For GaAs (zinc blende), the shortest interatomic distance should be 2.450 Å, within 0.002 Å. Which uniaxial strain along z gives this? LDA calculations in the unnamed plane-wave code are used to find out. We can run the calculation at -3, -2.5, -2, -1.5, -1, -0.5, 0, +0.5, +1, +1.5, +2, +2.5 and +3 % only.

First run: 0 %. Result: 2.426 Å. At this point the value is too low. The next setting follows from a known fact: stretching a crystal usually moves its atoms apart. So we take +1 %. This gives 2.434 Å.

Draw a straight line through the last two results. It meets the target near +3.00 %. So the next run is at +3 %, which gives 2.451 Å. This is within the tolerance. The search ends.

The table gives every run from above, in the order of calculation.

```
strain (%)  shortest distance (Å)
0                           2.426
1                           2.434
3                           2.451
```